The question is which of 9 bismuth-doped crystals that contain silicon reaches a substitution energy of 2.879 eV within 0.080 eV. Calculations with PET-OMAD-S in UPET 0.3.1 address one candidate at a time. Earlier calculations give the following values of change in volume per atom for the candidates.

| candidate | crystal structure | defect | change in volume (%) |
|---|---|---|---|
| Si2GeC | Cm | Bi-doped, cell of 32 atoms | 1.483 |
| Si4Ge3C | P-43m | Bi-doped, cell of 32 atoms | 3.057 |
| Si4Ge3Sn | R3m | Bi-doped, cell of 32 atoms | 0.922 |
| SiGe | I2_12_12_1 | Bi-doped, cell of 32 atoms | 2.787 |
| SiGe2Sn | R3m | Bi-doped, cell of 32 atoms | 1.072 |
| Si7Ge3Sn2 | P3m1 | Bi-doped, cell of 36 atoms | 0.698 |
| SiGe4C5 | Cm | Bi-doped, cell of 30 atoms | 3.229 |
| WSiC2 | P6_3mc | Bi-doped, cell of 32 atoms | 4.101 |
| Si3GeSn | Cm | Bi-doped, cell of 30 atoms | 0.995 |

The choice relies on earlier results for bismuth-doped crystals that contain silicon: where the change in volume per atom is larger, the substitution energy is mostly higher. Bi-doped Si7Ge3Sn2 is calculated first: 0.912 eV. Below target. Bi-doped SiGe, whose change in volume per atom is larger at 2.787 %, gives 1.347 eV. That is too low. Next comes a crystal with a larger change in volume per atom: Bi-doped WSiC2, at 4.101 %. It gives 4.096 eV. From a straight line through the last two points, the target corresponds to a change in volume per atom of about 3.519 %. Bi-doped SiGe4C5, at 3.229 %, comes nearest among those left and yields 2.790 eV. Outcome: no match. Expected change in volume per atom: 3.229 % to 4.101 %, based on results to date and the rule guiding the search. Untried candidates in this interval: none. Closest: Bi-doped SiGe4C5, at 2.790 eV. Total: four runs.